Among 8 crystals of space group P4_2/nmc, one is sought whose mean nearest-neighbour distance equals 2.257 Å within 0.020 Å. The candidates are calculated one after the other with PET-OMAD-S+D3(BJ) in UPET 0.3.1.

The mean atomic mass is known for every candidate and is given in the following table.

```
candidate	mean atomic mass (u)
HfO2	70.16
ZrO2	41.07
SnO2	50.24
ZrSe2	83.06
ZnCl2	45.43
Zn3P2	51.62
ZrS2	51.78
TiO2	26.62
```

Since earlier results for crystals of space group P4_2/nmc show that a higher mean atomic mass mostly accompanies a larger mean nearest-neighbour distance, this relation serves as a guide in choosing among the candidates.

Starting with Zn3P2, the calculated mean nearest-neighbour distance is 2.322 Å. Since the value is too high, a candidate with a lower mean atomic mass is chosen, namely ZnCl2 (45.43 u). The calculation gives 2.259 Å. The result matches the target of 2.257 Å within the tolerance, so this crystal is the one looked for, found after two runs.